At what pressure does Co3Ru2Si10 (R-3m) arrive at a change in volume per atom of -4.44 %, give or take 0.20 %? The search below answers this with r2SCAN calculations in VASP. Because runs can only be performed at 2.5, 5, 7.5 and 10 GPa, the question comes down to choosing among these settings.

Starting at 2.5 GPa, the calculation returns -1.25 %.

The search began at the edge of the range, where the result turned out too high. That narrowed the options to settings on one side only, and the following run, with 7.5 GPa, gives -3.51 %.

A straight line through the last two runs reaches the target at about 9.6 GPa. The nearest available setting is 10 GPa, which gives -4.55 %.

That falls inside the tolerance, which brings the search to a close.